## Al (hcp): finding the share of Al replaced by In that gives a chosen lattice parameter c

The target is a lattice parameter c of 4.6809 Å for Al (hcp), to within 0.0020 Å. Runs with PET-MAD-S 1.6 in UPET 0.3.1 at different values of the share of Al replaced by In are used to locate it. The calculations are restricted to the following settings: 0, 1.39, 2.08 and 3.12 %.

A first calculation at 3.12 % gives a value of 4.6920 Å.

Since the value from the first run is too high and that run already used the end of the range, every remaining candidate lies on one side. The next candidate, 2.08 %, gives 4.6821 Å.

This lies within the tolerance, which completes the search.